Among 12 crystals of space group Pm that contain nitrogen, we look for one whose band gap equals 2.03 eV to within 0.10 eV. The band gap is calculated with PBEsol in Quantum ESPRESSO 7.5, one candidate after another. The following table summarises the mean nearest-neighbour distance for all candidates, as obtained in earlier calculations.

\begin{tabular}{lr}
\hline
candidate & mean nearest-neighbour distance (Å) \\
\hline
B4PN3 & 1.62 \\
SiGe4SnN8 & 1.82 \\
HfSi3Ge2N8 & 1.78 \\
Hf2GeN4 & 1.95 \\
AlIn2P2N & 2.23 \\
TaNb3PN3 & 2.26 \\
Zr2Hf4C5N & 2.29 \\
GaIn3SbN3 & 2.15 \\
Sc3Al3GaBN8 & 1.84 \\
Ba2C2S2IN2Cl & 2.02 \\
NbV2CN2 & 1.96 \\
Al3P2N & 2.09 \\
\hline
\end{tabular}

Since earlier results for crystals of space group Pm that contain nitrogen mostly pair a larger mean nearest-neighbour distance with a smaller band gap, we can use the mean nearest-neighbour distance to steer the search among these candidates.

Our first choice is Ba2C2S2IN2Cl, for which we obtain 3.94 eV. This is too high, so a crystal with a larger mean nearest-neighbour distance is chosen next: Zr2Hf4C5N, with a mean nearest-neighbour distance of 2.29 Å. It gives 0.00 eV. The straight line through the two most recent results reaches the target at a mean nearest-neighbour distance of about 2.15 Å. Choosing the nearest remaining crystal, GaIn3SbN3 with 2.15 Å, we find 0.00 eV. To raise the result, a candidate with a smaller mean nearest-neighbour distance is selected: Al3P2N (2.09 Å), giving 0.43 eV. So the search comes to an end without finding the crystal. If the guiding rule holds, its mean nearest-neighbour distance ought to lie between 2.02 Å and 2.09 Å, and the results gathered so far agree with that, but no candidate we have not yet tried has a mean nearest-neighbour distance in this range. The closest value we obtained was 0.43 eV, for Al3P2N.